I wanted the biaxial strain in the (010) plane at which Ni3Mo (Pmmn) has a volume per atom of 11.805 Å³, to within 0.030 Å³. To find it, I ran HSE06 in the unnamed code. I have -2.4, -1.2, 0, +1.2 and +2.4 % to choose from when setting up runs, and nothing in between.

At 0 % the result is 11.427 Å³.

The result so far is too low. Since stretching a crystal usually gives it more volume, I moved to +1.2 %, which gives 11.607 Å³.

Drawing a straight line through the last two results puts the target near +2.5 %. So next is +2.4 %, giving 11.791 Å³.

This meets the target of 11.805 Å³ within the tolerance, and I stopped after three runs.